### Pressure required for a target mean nearest-neighbour distance in W2MoN3 (I4/mmm)

The question is which pressure brings the mean nearest-neighbour distance of W2MoN3 (I4/mmm) to 2.1267 Å, within 0.0005 Å. Calculations with PBE in the unnamed code answer it. The available settings are limited to 0, 2, 4 and 6 GPa.

First run, at 6 GPa: 2.1233 Å.

The value is too low. Since pressure usually brings the atoms closer together, the next setting is 4 GPa, which gives 2.1265 Å.

This meets the target of 2.1267 Å within tolerance, so no further runs are needed.